Question: which of these 16 crystals of two elements reaches a mean nearest-neighbour distance of 2.03 Å, within 0.05 Å? I answer it by calculating candidates one by one with CHGNet 0.3.0 in the chgnet package. I use the known mean atomic mass of the candidates, given in the following table.

| candidate | structure | mean atomic mass (u) |
|---|---|---|
| ZnO | zinc blende | 41 |
| Cu3O4 | Fd-3m | 36 |
| CrSb2 | Pnn2 | 99 |
| YB6 | Pm-3m | 22 |
| HfO2 | P4_2/mnm | 70 |
| MnF2 | rutile | 31 |
| PbSe | rock salt | 143 |
| FeB | Pnma | 33 |
| Fe2Ni | P-3m1 | 57 |
| SiGe | Pnma | 50 |
| CO2 | C2 | 15 |
| TmZn | CsCl type | 117 |
| TiSi2 | Fddd | 35 |
| YSn3 | Cu3Au type | 111 |
| NaCl | rock salt | 29 |
| Sc2O3 | Ia-3 | 28 |

Earlier results for crystals of two elements show that those with a higher mean atomic mass mostly have a larger mean nearest-neighbour distance. I use this to choose the next candidate. My first choice is FeB, which gives 1.96 Å. To bring the value up I need a higher mean atomic mass, so I calculate Cu3O4 (36 u) and find 1.95 Å. The value for Cu3O4 moved the wrong way. The mean atomic mass is clearly not the only thing that counts, and I continue. Since that falls short, I pick ZnO, with the higher mean atomic mass of 41 u. Its result is 2.00 Å. That matches the target of 2.03 Å within the tolerance, so I stop here.